### Which of the crystals of space group I4/mmm that contain oxygen reaches the wanted band gap?

Which of 12 crystals of space group I4/mmm that contain oxygen has a band gap of 1.435 eV, within 0.100 eV? We calculate the band gap one candidate at a time with PBE in GPAW 26.7.0. All structures have already been relaxed with PBEsol, and we use them as they are. Below, we list the mean atomic mass of each candidate, available before the search.

```
candidate    mean atomic mass (u)
Zr2TiN2O                       46
Pb4Sb2O                       155
Sr2Mg3As2O2                    48
Sr2IrO4                        62
Ba2CuWO6                       62
Li2Ta2PbO7                     58
Ca4Sb2O                        60
Na4I2O                         52
Cs2CuO2                        72
Bi2TeO2                       116
Sr2SnO4                        51
Zr2N2O                         45
```

The choice follows a trend from earlier results for crystals of space group I4/mmm that contain oxygen: where the mean atomic mass is higher, the band gap is mostly smaller.

1. Our first calculation, for Na4I2O, yields a band gap of 2.391 eV.
2. The last value lies above the target, so the next candidate needs a higher mean atomic mass. We choose Cs2CuO2 (72 u), which gives 0.000 eV.
3. The linear estimate through the last two points is a mean atomic mass of 60 u. The nearest candidate still open is Ca4Sb2O, with 60 u. The result is 0.885 eV.
4. The last value lies below the target, so the next candidate needs a lower mean atomic mass. We choose Li2Ta2PbO7 (58 u), which gives 2.272 eV.

This report ends the search with no match. The results and the search rule narrow the mean atomic mass of the wanted crystal to a range from 58 u to 60 u. The candidates we have not yet tried all lie outside that range. Of the results we have, Ca4Sb2O's 0.885 eV comes closest.